For AlIn2P3 (P3m1), the aim is a uniaxial stress of 2.0 GPa, within 0.2 GPa, and the strain along [0001] under uniaxial stress needed for it is sought through calculations with PBE in GPAW. Runs could be performed at -1.6, -0.8, +0.8 and +1.6 % and at no other settings.

The search begins at -0.8 %, which gives -0.9 GPa.

The value so far was too low. Since more stretching needs more tensile stress, the next run moved to +0.8 %, which gave 0.9 GPa.

By a linear estimate from the last two runs, the target lies at about +1.78 %. At +1.6 %, the nearest setting available, the value is 1.9 GPa.

That result is within the tolerance, and no further runs were needed.